Among 12 crystals that contain aluminium, one with a basal-plane Drude plasma energy of 6.144 eV (tolerance 0.200 eV) is sought. Each candidate is calculated in turn with PBE in VASP. Each candidate's Fermi velocity, taken from earlier calculations, is listed below.

\begin{tabular}{lrr}
\hline
candidate & structure & mean Fermi velocity (×10⁵ m/s) \\
\hline
Ti2AlCo & P4/mmm & 1.91 \\
TiAl2Ag & P3m1 & 2.31 \\
Al2PN & R-3m & 8.16 \\
Al3Ni & I4/mmm & 6.89 \\
V2AlCu & P3m1 & 2.30 \\
AlCoCu2 & R3m & 3.29 \\
TiAl & WC type & 2.93 \\
TiAlCoAg & P4mm & 2.87 \\
Al3Cu & P4/mmm & 11.11 \\
Al3Co & P4/mmm & 5.76 \\
TiNbAl2 & R-3m & 2.88 \\
AlMoN2 & P3m1 & 2.27 \\
\hline
\end{tabular}

In earlier results for crystals that contain aluminium, Fermi velocities and basal-plane Drude plasma energies mostly rise together, a higher Fermi velocity going with a higher basal-plane Drude plasma energy. This guides the choice.

Start with Al3Cu: 9.932 eV. Too high. Next is Al3Co, whose Fermi velocity is lower (5.76 ×10⁵ m/s). Result: 6.221 eV. This crystal is therefore the answer, found after two runs.